**Finding the strain along [0001] under uniaxial stress that sets the transverse strain of ZnSnO3 (R-3)**

At which strain along [0001] under uniaxial stress does the transverse strain of ZnSnO3 (R-3) reach 0.216 %, within 0.020 %? We answer this with PET-OMat-S+D3(BJ) calculations in UPET. The available settings are -1, -0.5, +0.5 and +1 %. No other settings can be run.

First run: +1 %, giving -0.225 %.
The value so far is too low. Since a crystal that is stretched in one direction usually shrinks across it, the next setting is +0.5 %. It gives -0.116 %.
The linear estimate is about -1.02 %. We use -1 %, the nearest setting, and obtain 0.218 %.
The result meets the tolerance. We stop here.